## Which of the crystals that contain ruthenium has the wanted formation energy

Target formation energy: -0.395 eV/atom, within 0.090 eV/atom. Candidates: 8 crystals that contain ruthenium. Calculated one by one, PBE+U, VASP.

Volume per atom of the candidates, from earlier calculations:

| candidate | volume per atom (Å³) |
|---|---|
| GdGaRu6Ge5 (P6mm) | 16.0 |
| Ba3Mn2RuO9 (Cm) | 14.1 |
| FePtRu2O6 (Cmmm) | 11.6 |
| SrMn2Ru2O9 (Cmcm) | 13.9 |
| Gd10Zn4Ru3Os3 (R3) | 22.8 |
| Cd2FeRuO6 (Cmcm) | 17.6 |
| Eu2RuRe3 (P6_3/mmc) | 19.3 |
| Ca3FeRuO6 (R-3c) | 12.3 |

We pick using a trend seen before in crystals that contain ruthenium. Those with a larger volume per atom mostly have a higher formation energy. The trend is not assumed beyond crystals that contain ruthenium. Started with SrMn2Ru2O9. Got -1.838 eV/atom. Under target, so larger volume per atom next. Candidate Eu2RuRe3, volume per atom 19.3 Å³. Result: 0.336 eV/atom. Linear estimate for volume per atom: 17.5 Å³. Cd2FeRuO6 is closest among those left, with 17.6 Å³. Value -1.271 eV/atom. Result: none. Wanted a crystal with a volume per atom between 17.6 Å³ and 19.3 Å³. This follows from the results so far and the rule that guided the search. No remaining candidate has a value there. Eu2RuRe3 was nearest, at 0.336 eV/atom.